Which of the 13 crystals of three elements has a volume per atom of 12.05 Å³, to within 0.40 Å³? The volume per atom is calculated for one candidate at a time with LDA in VASP. For all candidates, the mean atomic mass is available in advance:

```
candidate  structure  mean atomic mass (u)
HfNbN2          P3m1                  74.9
Ta2NbP3        P-3m1                  91.3
TiTaRu2       P4/mmm                 107.7
ZrSnO4          Cmmm                  45.7
AuPdSn4       P4/mmm                 129.7
Hg2GeSe4       I-42m                 112.8
LaNiSi        I4_1md                  75.2
AlInS3      P6_3/mmc                  47.6
TaCo6Ge6      P6/mmm                  74.6
YClO          P4/nmm                  46.8
Al4CuPt3          R3                  94.6
ZrTiO4         I-4m2                  33.8
Ni4Cu5Sn3       P3m1                  75.7
```

Earlier results for crystals of three elements show that those with a higher mean atomic mass mostly have a larger volume per atom, and this guides the choice of the next candidate. The first candidate is TiTaRu2, with a calculated volume per atom of 14.49 Å³. The result lies above the target. We therefore move to a lower mean atomic mass and try Ta2NbP3 (91.3 u), which gives 15.59 Å³. Against the rule of thumb, Ta2NbP3 takes the value further from the target. Clearly the mean atomic mass is not all that matters, and the search goes on. As the value exceeds the target, a crystal with a lower mean atomic mass is chosen next. This is TaCo6Ge6, at 74.6 u, and the result is 12.31 Å³. That matches the target within the tolerance, and the search stops.